Among 12 crystals of three elements, I looked for one with a maximum atomic spin moment of 1.68 μB, within 0.20 μB. I calculated the maximum atomic spin moment with PBE+U in VASP, one candidate at a time. From earlier calculations I already have the volume per atom of every candidate. They are listed here:

```json
[
  {"candidate": "Zr2CoO5", "structure": "Cmcm", "volume per atom (Å³)": 13.8},
  {"candidate": "Mn3Fe9O16", "structure": "Pmm2", "volume per atom (Å³)": 11.5},
  {"candidate": "Fe2Te3O9", "structure": "P6_3/m", "volume per atom (Å³)": 16.3},
  {"candidate": "Sr3CrO5", "structure": "I4/mcm", "volume per atom (Å³)": 15.4},
  {"candidate": "GdIn7Pt2", "structure": "I4/mmm", "volume per atom (Å³)": 23.7},
  {"candidate": "MnFeF5", "structure": "C2/c", "volume per atom (Å³)": 13.7},
  {"candidate": "KMnF5", "structure": "Cmce", "volume per atom (Å³)": 16.8},
  {"candidate": "Gd2PbSe4", "structure": "I-42d", "volume per atom (Å³)": 25.7},
  {"candidate": "Rb2EuIn7", "structure": "Cmcm", "volume per atom (Å³)": 32.3},
  {"candidate": "Y3VO6", "structure": "Cmc2_1", "volume per atom (Å³)": 13.7},
  {"candidate": "Nb2Ni3O8", "structure": "C2/c", "volume per atom (Å³)": 11.3},
  {"candidate": "Eu2Fe3Os", "structure": "P6_3/mmc", "volume per atom (Å³)": 18.1}
]
```

The choice of candidates follows earlier results for crystals of three elements: there, those whose volume per atom is larger mostly have a maximum atomic spin moment that is larger as well.

The first candidate was KMnF5. Its maximum atomic spin moment came out as 2.95 μB. The result was above the target, so the next run was MnFeF5, with its smaller volume per atom of 13.7 Å³. It gave 4.65 μB. With MnFeF5 the value moved away from the target, which the rule of thumb did not predict. The volume per atom is not the whole story, and I continued. Since the result was too high, the next candidate needed a smaller volume per atom. I chose Nb2Ni3O8, with 11.3 Å³, and got 1.79 μB. Since this result is within the tolerance, I stopped here. This is the crystal the search was for.